# Search over share of Sb replaced by Bi for a target volume per atom of LaSb (rock salt)

The target was a volume per atom of 34.387 Å³, within 0.080 Å³, for LaSb (rock salt), to be reached by choosing the share of Sb replaced by Bi. The calculations were done with PET-OMAD-S in UPET 0.3.1. Runs were possible only at 0, 25, 50, 75 and 100 %.

The first run, at 50 %, gave 35.022 Å³. Since the result was too high and a single run did not show the direction, 25 % was tried next. The value there was 34.537 Å³.

The step had been in the right direction but too short. A run at 0 %, further along, gave 34.142 Å³. The search ended without a match. Settings 0 % and 25 % are neighbours, and their results bracketed 34.387 Å³, yet both fell outside the tolerance. 25 % came closest at 34.537 Å³, and linear interpolation placed the target near 16 %.